I want to find which of 12 crystals of three elements has a formation energy of −0.520 eV/atom, within 0.100 eV/atom. I calculate the formation energy for one candidate at a time with PBEsol in the unnamed code.

The mean nearest-neighbour distance for every candidate is known from previous runs. Here they are:

```
candidate	structure	mean nearest-neighbour distance (Å)
GaBSb2	R3m	2.3720
CrMo3N4	P-6m2	2.0961
LaTaO4	P-4m2	2.1555
MgSnO2	Pmn2_1	2.0387
HfTaN2	P6_3/mmc	2.2078
B6AsN5	P31m	1.6235
LuAl3O6	R3	1.9006
TiAl6Ru3	Amm2	2.5621
BaCa7Pb16	Pm	3.2236
Si3GeO8	Cmmm	1.7805
Al2CuAg	P3m1	2.6231
Zr2Mo3N5	P-6m2	2.1849
```

Earlier results for crystals of three elements show that those with a larger mean nearest-neighbour distance mostly have a higher formation energy. I use this to choose the next candidate.

Candidate 1 is HfTaN2. Result: −1.492 eV/atom. Too low. I moved to TiAl6Ru3, whose mean nearest-neighbour distance is larger (2.5621 Å), and got −0.533 eV/atom. Close enough to −0.520 eV/atom. This is the one.